Using AM05 in Quantum ESPRESSO 7.5, we will calculate the maximum zone-centre phonon frequency without LO shift of 9 crystals of two elements one by one until we find one at 96 cm⁻¹, allowing a deviation of 20 cm⁻¹. The table below collects the volume per atom for all candidates, known from earlier calculations.

| candidate | structure | volume per atom (Å³) |
|---|---|---|
| CsCl | CsCl type | 35.806 |
| HfN | rock salt | 11.386 |
| NbP | I4_1md | 15.473 |
| Ir3Si | Cu3Au type | 13.539 |
| LaTe | rock salt | 32.741 |
| PtO | P4_2/mmc | 12.714 |
| InPt3 | Cu3Au type | 15.853 |
| CsI | CsCl type | 49.153 |
| ScN | rock salt | 11.170 |

Earlier results for crystals of two elements show that those with a larger volume per atom mostly have a lower maximum zone-centre phonon frequency without LO shift. We can use this to guide the choice.

1. The first candidate is InPt3, and its maximum zone-centre phonon frequency without LO shift comes out as 191 cm⁻¹.
2. That is too high, so next is a crystal with a larger volume per atom: LaTe, at 32.741 Å³. It gives 154 cm⁻¹.
3. The value lies above the target. A crystal with a larger volume per atom is therefore next: CsCl, whose volume per atom is 35.806 Å³. It gives 75 cm⁻¹.

So far the search has not found a match. From the results and the rule that guided the search, the crystal we want should have a volume per atom between 32.741 Å³ and 35.806 Å³, yet none of the remaining candidates falls in that range. The closest result came from CsCl, with 75 cm⁻¹.